# Target lattice thermal conductivity at 300 K: a search through crystals of space group P-43m

Task: find which of 12 crystals of space group P-43m had a lattice thermal conductivity at 300 K of 11.22 W/(m K), within 1.00 W/(m K). The lattice thermal conductivity at 300 K was calculated with PET-OMAD-S in UPET, one candidate at a time.

The transverse speed of sound of each candidate was already known from earlier calculations:

| candidate | transverse speed of sound (km/s) |
|---|---|
| AlIn3P4 | 2.732 |
| ZnHg3Te4 | 1.358 |
| Be4Te3S | 2.983 |
| Mg3BeSe4 | 2.415 |
| Cd4TeS3 | 1.746 |
| ZnCd3S4 | 2.114 |
| Ga3InAs4 | 2.459 |
| Zn4Se3S | 2.392 |
| GaIn3As4 | 2.208 |
| In4AsP3 | 2.451 |
| Al3InP4 | 3.492 |
| Si4GeC3 | 5.376 |

For crystals of space group P-43m, earlier results showed transverse speed of sound and lattice thermal conductivity at 300 K rising together: where the transverse speed of sound was higher, the lattice thermal conductivity at 300 K was mostly higher as well. The candidates were chosen accordingly. A first calculation on Ga3InAs4 gave a lattice thermal conductivity at 300 K of 16.74 W/(m K). To bring the value down toward the target, a lower transverse speed of sound was tried: ZnCd3S4, at 2.114 km/s, which gave 11.71 W/(m K). Its result lay within the tolerance, so this was the crystal looked for. The search ended after two runs.